## Identifying a crystal with a specified minimum direct gap among crystals of four elements

A search was undertaken among 15 crystals of four elements for a minimum direct gap of 2.0 eV, within 0.1 eV. Candidates are treated individually, with r2SCAN in the unnamed code. The volume per atom of each candidate is known from earlier calculations and is listed below.

```
candidate    structure  volume per atom (Å³)
Li2HgSiTe4       I-42m                30.593
MgGePN            P3m1                16.787
Sr3HfTi2O9      P4/mmm                12.653
Sr2ZrTiO6        Fm-3m                13.034
Li2MgZrO4        I-4m2                 9.914
Mg2Zn4Te3S3         Cm                25.213
AlGa2InAs4         R3m                24.185
Ba2HfSe2S2      I4/mmm                28.912
YAlInN3           P3m1                11.841
LaInCu2O4         C2/m                15.905
Sr4GeSnO8         C2/m                13.838
AlGa2AsP2         Imm2                21.128
Al2Ga2AsP3          Cm                20.992
Ba2TiSiO6        Fm-3m                11.730
SrZr2SnO6       P4/mmm                14.269
```

Earlier results for crystals of four elements show that those with a larger volume per atom mostly have a smaller minimum direct gap, and this guides the choice of candidates.

The search started from SrZr2SnO6, for which the calculated minimum direct gap is 3.3 eV. The result lies above the target. Accordingly, AlGa2InAs4 was selected, whose volume per atom of 24.185 Å³ is larger. Its calculation yielded 0.4 eV. A linear estimate from the last two results suggests a volume per atom of roughly 18.714 Å³. The closest remaining candidate is MgGePN, with 16.787 Å³, whose calculation yielded 2.4 eV. Because the result is too high, a candidate with a larger volume per atom followed, namely Al2Ga2AsP3 with 20.992 Å³. The calculated value is 2.0 eV. The result matches the target of 2.0 eV, so this is the crystal that was looked for.